The task is to find the isotropic strain giving Au (fcc) a shortest interatomic distance of 2.930 Å, to within 0.004 Å. Runs are done with r2SCAN in the unnamed code. Calculations can be run at 0, +0.5, +1, +1.5, +2, +2.5 and +3 % and at no other settings.

At +3 %, the first run gives 3.004 Å.

It is known that stretching the lattice lengthens the bonds. With the value too high, the next setting is +2.5 %, and it gives 2.989 Å.

By a straight line through the last two points, the target lies near +0.53 %. At +0.5 %, the closest available, the result is 2.931 Å.

The target, 2.930 Å, is met within tolerance. Search complete.